The elastic constant C44 across crystals of space group P4/mmm that contain germanium and a match to the target

To find which of 13 crystals of space group P4/mmm that contain germanium has an elastic constant C44 within 3.0 GPa of 41.3 GPa, I calculated the candidates in turn with PBEsol, using the unnamed plane-wave code. The table below lists the volume per atom of each candidate, which I took from earlier calculations.

| candidate | volume per atom (Å³) |
|---|---|
| Pd4SiGe | 15.6 |
| Sr6GeSN2 | 25.8 |
| HfVGe2 | 17.5 |
| HfRu2Ge | 15.0 |
| Pt4SiGe | 15.9 |
| SiGePb6O2 | 23.9 |
| ZrGeN2 | 11.8 |
| Ti2GeSnO6 | 11.6 |
| SrTi2GeO6 | 11.5 |
| ZrTaGe2 | 18.5 |
| CaGe3Se2S2 | 21.4 |
| TiRu2Ge | 13.8 |
| VWSi2Ge2 | 13.7 |

I chose with one rule in mind: for crystals of space group P4/mmm that contain germanium, earlier results show the volume per atom and the elastic constant C44 mostly move in opposite directions, so a larger volume per atom points to a lower elastic constant C44.

The first candidate was SiGePb6O2. Its elastic constant C44 is 15.1 GPa. That was too low. I tried CaGe3Se2S2 next, with a volume per atom of 21.4 Å³, which is smaller, and found 26.3 GPa. Following a straight line through the last two results, the target lies at a volume per atom of about 18.1 Å³. The nearest crystal left is ZrTaGe2 (18.5 Å³), and its result was 28.9 GPa. As the last result was too low, the search moved to a smaller volume per atom and took HfVGe2 (17.5 Å³), giving 11.7 GPa. HfVGe2 moved the result away from the target despite its volume per atom, which shows that volume per atom isn't the whole story. The search went on from there. As the last result was too low, the search moved to a smaller volume per atom and took HfRu2Ge (15.0 Å³), giving 50.1 GPa. From a linear estimate based on the last two results, the target should be near a volume per atom of 15.6 Å³. The closest remaining candidate is Pd4SiGe, at 15.6 Å³, which gave 42.3 GPa. So this is the crystal I was looking for, and I stopped after six runs.